The search concerns MoSe2 (P6_3/mmc) and asks which biaxial strain in the (0001) plane brings its volume per atom to 20.119 Å³, within 0.030 Å³. The answer is obtained from PBE+D3(BJ) calculations in VASP. Calculations are available only at 0, +0.5, +1 and +1.5 %.

At 0 %, the starting point, the calculation gives 19.737 Å³. Stretching a crystal usually gives it more volume, as is known. As the value so far is too low, the search continues with +0.5 %, which produces 19.895 Å³. A straight line through the two most recent results suggests the target near +1.21 %. The closest available setting is at +1 %, and there the value is 20.054 Å³. The last step moved the value in the right direction but not far enough. The next run is at +1.5 %, further along, and gives 20.213 Å³. Between the neighbouring settings +1 % and +1.5 % the result passes through 20.119 Å³, but neither setting gives a value within the tolerance. The closest result, 20.054 Å³, belongs to +1 %. A linear estimate places the target at about +1.20 %.